Here there are 14 crystals that contain magnesium, and the goal is the one whose elastic constant C33 comes to 277.6 GPa, within 10.0 GPa. Each candidate is calculated separately with SevenNet-l3i5+D3(BJ), using SevenNet 0.13.0.

Here is the volume per atom for each candidate, taken from earlier calculations:

| candidate | structure | volume per atom (Å³) |
|---|---|---|
| MgZn3HgS5 | R3m | 21.26 |
| MgCdGe2O6 | R3 | 10.70 |
| Mg2TiSiO6 | R3 | 9.57 |
| Mg2SbI | R3m | 33.25 |
| MgHgS2 | P3m1 | 24.10 |
| MgSiO3 | R3c | 8.43 |
| MgZn3CdO5 | R3m | 12.91 |
| Mg2SiCO6 | R32 | 10.06 |
| MgZn5O6 | R3 | 12.11 |
| Mg3Zn2O5 | R-3m | 9.57 |
| Mg2GeO4 | P-3m1 | 11.07 |
| MgCdSe2 | I-42d | 27.31 |
| Mg2PCl | R3m | 23.88 |
| MgSnO2 | I4mm | 16.78 |

We lean on earlier results for crystals that contain magnesium here, which show that those with a larger volume per atom mostly have a lower elastic constant C33. Our first pick is MgSiO3. It comes out at 346.2 GPa. We're above the target, so we pick MgZn5O6, whose volume per atom of 12.11 Å³ is larger. That gives 186.2 GPa. A straight line through the last two results puts the target at a volume per atom of about 10.01 Å³. Among the candidates left, Mg2SiCO6 comes nearest with 10.06 Å³, and it gives 126.0 GPa. The result for Mg2SiCO6 moved away from the target, against the rule of thumb, so the volume per atom isn't the whole story. Still, the search goes on. We're below the target, so we pick Mg2TiSiO6, whose volume per atom of 9.57 Å³ is smaller. That gives 283.9 GPa. So this is the crystal we were looking for.